Among 8 elemental crystals, one with a minimum optical phonon frequency of 92 cm⁻¹ to within 3 cm⁻¹ was sought. Candidates were calculated one at a time with PET-MAD-S 1.6 in UPET 0.3.1.

Earlier calculations provide the volume per atom of each candidate, as given in the table below.

| candidate | structure | volume per atom (Å³) |
|---|---|---|
| Os | hcp | 14.1 |
| Ir | hcp | 14.4 |
| Si | I4_1/amd | 15.2 |
| Fe | hcp | 9.8 |
| Ge | Ia-3 | 21.2 |
| In | Cmce | 28.7 |
| Ga | Cmce | 19.2 |
| Te | P3_221 | 36.5 |

In earlier results for elemental crystals, a larger volume per atom usually came with a lower minimum optical phonon frequency. Candidates were selected with this in mind.

1. For Os, the first candidate, the result is 161 cm⁻¹.
2. As the value is above the target, Ge is chosen next for its larger volume per atom of 21.2 Å³, and it gives 80 cm⁻¹.
3. Joining the last two results by a straight line gives an estimated volume per atom of about 20.1 Å³, and Ga, with 19.2 Å³, is the closest candidate left. Its result is 76 cm⁻¹.
4. Against the expectation from the volume per atom, Ga moves the result away from the target, showing that other factors matter as well. Since the value falls short, a candidate with a smaller volume per atom comes next. That is Si (15.2 Å³), which gives 92 cm⁻¹.

Hence this crystal is the one being looked for, and no further candidates need to be examined.